# Finding a wanted band gap among crystals of four elements

Among 11 crystals of four elements, we look for a band gap of 2.00 eV, give or take 0.20 eV. The candidates are calculated one after another using HSE06@PBE in GPAW. All calculations start from structures relaxed earlier with PBEsol.

For every candidate, the mean atomic mass is already known and listed here.

```
candidate,mean atomic mass (u)
KAgH2O2 (Pma2),30.16
SrAg4Se2I2 (P4/mmm),103.43
LuNbSi2O8 (I-4m2),37.67
LiTa2AgO6 (R-3),57.27
Li4YTaO6 (C2),32.80
K8SiSn3O12 (Pm),37.04
AlGa3In2N6 (P31m),45.82
LuYAl2O6 (R32),41.38
Bi4BrNO4 (C2/m),99.38
Zn2Be2Te3S (Cm),70.46
Ca2ZrSnO6 (Fm-3m),38.61
```

We let earlier results for crystals of four elements guide the choice. In those, the ones with a higher mean atomic mass mostly have a smaller band gap.

The search begins with AlGa3In2N6, which gives 2.40 eV. We need to come down, so we try a higher mean atomic mass: LiTa2AgO6 at 57.27 u, which gives 3.84 eV. Against expectation, LiTa2AgO6 ends up further from the target. The mean atomic mass is only part of the picture, and the search continues. Since the result is above the target, we pick a crystal with a higher mean atomic mass, namely Zn2Be2Te3S (70.46 u). It gives 2.12 eV. With this result within the tolerance, we have found our crystal after three runs in total.